The question for this entry: at which biaxial strain in the (0001) plane does the minimum direct gap of Ge3N4 (P6_3/m) reach 2.118 eV, within 0.040 eV? We answer it with PW91 calculations in SIESTA 5.4.2. Before these calculations, all structures had been relaxed with PBEsol. Calculations can be done at 0, +1, +2 and +3 %, and at no other setting.

At +1 % the result is 1.897 eV. We are below the target and do not yet know which way to move. So the next run is at 0 %, which gives 2.138 eV.

This is close enough to the target of 2.118 eV, and the search stops after two runs. Interpolation between our runs puts the exact value of 2.118 eV at roughly +0.08 %.